Calculations with LDA in the unnamed plane-wave code serve to determine the biaxial strain in the plane normal to [001] at which TlBr (CsCl type) reaches a volume per atom of 27.9 Å³, within 0.1 Å³. The accessible settings are limited to -3, -2.5, 0, +0.5 and +1 %, and no intermediate values can be run.

The search starts at 0 %, which gives 28.3 Å³.

At this stage the value is too high. Given that stretching a crystal usually gives it more volume, -3 % is the setting to try next, and it gives 27.5 Å³.

Drawing a straight line through the last two results points to about -1.50 %. At -2.5 %, the nearest setting available, the result is 27.6 Å³.

Since -2.5 % and 0 % are adjacent settings whose results enclose the target of 27.9 Å³, no further setting can be tried, and neither result is within the tolerance. The closest value is 27.6 Å³, from -2.5 %. By linear interpolation, the target would be reached at about -1.43 %.